Finding the pressure for a set density in AlInO3 (cubic perovskite)

The search varies the pressure until the density of AlInO3 (cubic perovskite) matches 6.424 g/cm³ within 0.010 g/cm³, using PBEsol in GPAW. Only the settings 0, 2, 4, 6 and 8 GPa are available for this search.

The search begins at 0 GPa, which yields 6.297 g/cm³.
So far the result is too low, and pressure raises the density. The next run therefore uses 2 GPa and yields 6.361 g/cm³.
A straight line through the last two runs reaches the target at about 4.0 GPa. The nearest available setting is 4 GPa, and it gives 6.422 g/cm³.
This lies within the tolerance, so the search stops here.